The question addressed was at what share of Se replaced by S the density of In2CdSe4 (I-4) would be 4.69 g/cm³, with a tolerance of 0.06 g/cm³. It was answered by a series of PBEsol calculations in VASP. The calculations were restricted to 0, 25, 50, 75 and 100 %, and no other settings were available.

A first calculation was carried out at 25 % and gave 5.28 g/cm³. The value was above the target. To establish the direction of change, a second run was made at 75 %, and it gave 4.72 g/cm³. This value satisfied the tolerance set for the target, and the search finished after two runs in total.